For Al3Ga3In2N8 (Pm), the biaxial strain in the (001) plane giving a mean nearest-neighbour distance of 1.925 Å within 0.001 Å is located with r2SCAN calculations in VASP. Calculations are available only at -3, -2, -1 and 0 %.

A first run at −2 % gives 1.919 Å. The value so far is too low. Since stretching a crystal usually moves its atoms apart, the next setting is 0 %, which gives 1.931 Å. A straight line through the last two runs reaches the target at about −1.0 %. The nearest available setting, −1 %, gives 1.925 Å. This meets the target within tolerance, which ends the search.